Goal: among 12 crystals of three elements, find one with a volume per atom of 10.282 Å³ (tolerance 0.600 Å³). Each candidate is calculated separately in VASP 6.6.1 at the r2SCAN level. Listed below is the mean atomic mass of every candidate, known in advance.

```
candidate         mean atomic mass (u)
ZrSi2O6 (Immm)                      27
ZrTaSi2 (Pmc2_1)                    82
CrAgS2 (R3m)                        56
Ti5Al2C3 (R-3m)                     33
TiMnO3 (R3c)                        30
Ti2AlPt (P3m1)                      79
Ti3MoN2 (Imm2)                      45
HfNb5N6 (P-6m2)                     61
WPb3S6 (Fm-3m)                     100
GaAl3As4 (P-43m)                    56
ZrGeO4 (Cmmm)                       38
Ba5Se4S (Immm)                     103
```

Earlier results for crystals of three elements show that those with a higher mean atomic mass mostly have a larger volume per atom. This guides the choice.

For ZrTaSi2, taken first, the volume per atom is 16.323 Å³. The result is above target. Next comes CrAgS2, whose mean atomic mass is lower at 56 u, and it gives 18.286 Å³. For CrAgS2 the value went the wrong way. The mean atomic mass alone does not decide the outcome. To bring the value down, TiMnO3 is chosen (mean atomic mass 30 u, lower). Result: 10.678 Å³. That matches. Search done after three runs.